The question is which of 13 films that contain arsenic has an electron affinity of 3.7 eV, within 0.1 eV. Candidates were calculated one after another with r2SCAN+rVV10 using VASP. The crystal structures had previously been relaxed with PBE.

Earlier calculations have provided the band gap for each candidate. These values are given below.

| candidate | crystal structure | film | band gap (eV) |
|---|---|---|---|
| B7As2P5(110) | – | 11 Å, As at the surface | 0.59 |
| CaZn2As2(10-11) | P-3m1 | 12.9 Å | 1.05 |
| Al3GaSb3As(11-20) | R3m | 10.8 Å | 0.79 |
| AlAs(110) | zinc blende | 4.1 Å | 2.24 |
| Al5As2N3(100) | I-4m2 | 7.1 Å | 0.22 |
| Al4InAs2P3(11-20) | R3m | 8.0 Å | 1.60 |
| AlGaAsN(11-20) | R3m | 5.3 Å | 0.83 |
| Al4SbAsP2(010) | Cm | 6.1 Å | 0.40 |
| Ga5Sb3As2(11-20) | R3m | 8.5 Å | 0.94 |
| AlGa2Sb2As(010) | Imm2 | 8.6 Å | 0.95 |
| B2AsN(010) | C2/m | 6.5 Å | 0.34 |
| Ga3SbAs2(010) | Imm2 | 18.8 Å | 0.63 |
| ZnSnAs2(11-20) | P3m1 | 8.4 Å | 0.71 |

In the search, use was made of the tendency, seen in earlier results for films that contain arsenic, of a larger band gap to go mostly with a smaller electron affinity. First, B7As2P5(110) was calculated, yielding an electron affinity of 4.9 eV. Too high a result led to the choice of a crystal with a larger band gap, namely AlAs(110) (2.24 eV), which yielded 3.7 eV. The search was accordingly concluded, this crystal being the one that was looked for.